Among 8 crystals of space group R3m, we search for one with an elastic constant C12 of 43 GPa, within 2 GPa. Candidates are calculated one at a time with GFN1-xTB in tblite 0.8.0. Earlier calculations provide the volumes per atom below for the candidates.

\begin{tabular}{lr}
\hline
candidate & volume per atom (Å³) \\
\hline
Al3Ga2As5 & 22.599 \\
Si3Ge2Sn5 & 27.862 \\
Si5Ge3Sn2 & 24.600 \\
BN & 9.245 \\
In7As3P4 & 27.148 \\
Al7As3P4 & 21.453 \\
Si2PbN4 & 10.774 \\
AlGa4As4N & 21.253 \\
\hline
\end{tabular}

The choice is guided by earlier results for crystals of space group R3m: where the volume per atom is larger, the elastic constant C12 is mostly lower.

1. Si2PbN4 comes first and gives 86 GPa.
2. To lower the result, AlGa4As4N is chosen for its larger volume per atom of 21.253 Å³. It gives 49 GPa.
3. The last two results, joined by a straight line, point to a volume per atom of about 22.952 Å³. The nearest candidate left is Al3Ga2As5 (22.599 Å³), which gives 44 GPa.

The target of 43 GPa is met by Al3Ga2As5, at 44 GPa, after three runs.